## Finding the biaxial strain in the (0001) plane that gives SiC (wurtzite) a chosen minimum direct gap

This section searches for the biaxial strain in the (0001) plane that gives SiC (wurtzite) a minimum direct gap of 4.82 eV, within 0.02 eV, using HSE06 in PySCF. Before these calculations, the structures had been relaxed with PBE. In this workflow the setting can take the values 0, +1, +2 and +3 % and nothing in between.

Our first setting is 0 %. The result is 5.12 eV. With the first result too high and the first setting already at the edge of the range, there is only one direction left to search. Running +1 % next gives 4.97 eV. A straight line through the last two runs reaches the target at about +2.0 %. The nearest setting available is +2 %, which gives 4.82 eV. Since this is close enough to 4.82 eV, within the tolerance, no further runs are needed. The search took three runs in total.